Which of 11 crystals of space group P3m1 has a band gap of 3.4 eV, within 0.1 eV? The band gap was calculated for one candidate at a time with PBE in Quantum ESPRESSO 7.5. All calculations start from structures relaxed with LDA.

For every candidate, the mean atomic mass is known beforehand and given below.

<table>
<tr><th>candidate</th><th>mean atomic mass (u)</th></tr>
<tr><td>ZrHfTaN3</td><td>82</td></tr>
<tr><td>InAlN2</td><td>42</td></tr>
<tr><td>Cu11Ag3Ir2</td><td>88</td></tr>
<tr><td>Si3SnO8</td><td>28</td></tr>
<tr><td>YScInN3</td><td>48</td></tr>
<tr><td>SnPb3</td><td>185</td></tr>
<tr><td>YScGaN3</td><td>41</td></tr>
<tr><td>HfNbN2</td><td>75</td></tr>
<tr><td>TaNbCr2Al2C2</td><td>57</td></tr>
<tr><td>In2AsP</td><td>84</td></tr>
<tr><td>YScAlN3</td><td>34</td></tr>
</table>

For crystals of space group P3m1, earlier results indicate that the band gap is mostly smaller where the mean atomic mass is higher. The choice of candidates follows this tendency.

The first candidate is In2AsP, whose band gap comes out as 0.2 eV. The next candidate is Si3SnO8, selected for its lower mean atomic mass of 28 u, since the previous value was too low. Its result is 3.4 eV. This is the crystal that was looked for, and the search concludes after two runs.